Aim: among 11 crystals of three elements, find one with a minimum direct gap of 2.1 eV, within 0.1 eV. Candidates are calculated one by one with r2SCAN in VASP.

Each candidate's mean nearest-neighbour distance, taken from earlier calculations:

| candidate | structure | mean nearest-neighbour distance (Å) |
|---|---|---|
| Zr3HfO8 | I-42m | 2.0640 |
| K2SnBr6 | P4/mnc | 2.8077 |
| MgCdS2 | P4/mmm | 2.6740 |
| Ca5ZnO6 | P2/m | 2.3309 |
| LiScO2 | Pnma | 1.9944 |
| MgZnSe2 | Cm | 2.4849 |
| BaZrO3 | I4/m | 2.0958 |
| BeTeO4 | I-4 | 1.6566 |
| CsTlBr3 | Fm-3m | 3.0753 |
| Zr3Si3N8 | P-6 | 1.8314 |
| NbAlO4 | P2_12_12 | 1.9181 |

Earlier results for crystals of three elements show that a larger mean nearest-neighbour distance mostly goes with a smaller minimum direct gap, which guides the choice.

First candidate: MgZnSe2, with a minimum direct gap of 2.6 eV.

This is too high. The next candidate should have a larger mean nearest-neighbour distance. K2SnBr6, at 2.8077 Å, gives 2.0 eV.

This crystal is the one the search was looking for.